### Locating a target mean nearest-neighbour distance for YScAl2N4 (Cmmm) by scanning the pressure

We determine the pressure at which the mean nearest-neighbour distance of YScAl2N4 (Cmmm) reaches 2.196 Å within 0.003 Å, using PBE calculations in VASP. Within this study, simulations are restricted to 0, 4, 8, 12 and 16 GPa.

Starting from 16 GPa, the result is 2.157 Å. Because pressure usually brings the atoms closer together, a result that is too low points to 8 GPa as the next setting. This run gives 2.181 Å.

The linear estimate from the last two runs is about 3.0 GPa. At 4 GPa, nearest to it, the result is 2.195 Å. This value is within the tolerance, and the search stops here after three runs.